This memo tracks a search through 11 crystals that contain lanthanum for a minimum direct gap of 2.69 eV, within 0.10 eV. Each candidate is run separately with r2SCAN+D3(BJ)-ATM in the unnamed code.

We already have the mean atomic mass for all candidates, as shown in the table.

| candidate | structure | mean atomic mass (u) |
|---|---|---|
| La4Se3N2 | Pnnm | 91 |
| LaLuAl2O6 | R32 | 46 |
| Ba2LaTaO6 | R-3 | 69 |
| LaScO3 | Pnma | 46 |
| LaScAl2O6 | R32 | 33 |
| LaTaO4 | P2/c | 64 |
| LaSc2BiO6 | R3 | 53 |
| LaAlO3 | R-3c | 43 |
| La4Te3N2 | Pnnm | 107 |
| La4N2O3 | Pnnm | 70 |
| LaLuSe3 | Pnma | 110 |

Earlier results for crystals that contain lanthanum show that a higher mean atomic mass mostly goes with a smaller minimum direct gap. We use that to guide the choice. We start with La4Se3N2. Its minimum direct gap is 1.74 eV. Since the value is too low, we try La4N2O3, which has a lower mean atomic mass of 70 u. Result: 2.64 eV. That matches the target of 2.69 eV, and the search ends with this crystal.